For NiTe (NiAs type), the biaxial strain in the (0001) plane is changed until the Fermi velocity is 4.966 ×10⁵ m/s, within 0.004 ×10⁵ m/s. All runs are done with PBEsol in GPAW. Only the values -0.5, 0, +0.5 and +1 % can be sampled in the calculations.

The first run, at 0 %, gives 4.944 ×10⁵ m/s.
This is too low. One run does not show which way to go, so a second run is made at −0.5 %. It gives 4.968 ×10⁵ m/s.
The result is within the tolerance, so the search stops. In total we made two runs.
By interpolation, the value would be exactly 4.966 ×10⁵ m/s at about −0.458 %.